Calculations with PET-OMat-S in UPET 0.3.1 are used to find the biaxial strain in the (001) plane at which TiNiSi2 (P4/mmm) has a strain normal to the plane of 1.5 %, to within 0.3 %. Calculations are available for -3, -1.5, +1.5 and +3 % only.

The search is started at -3 %, which gives 3.1 %.

So far the value is too high. -1.5 % is tried next, since a crystal that is stretched in a plane usually gets thinner across it. It gives 1.6 %.

This result lies within the tolerance, so no further runs are made.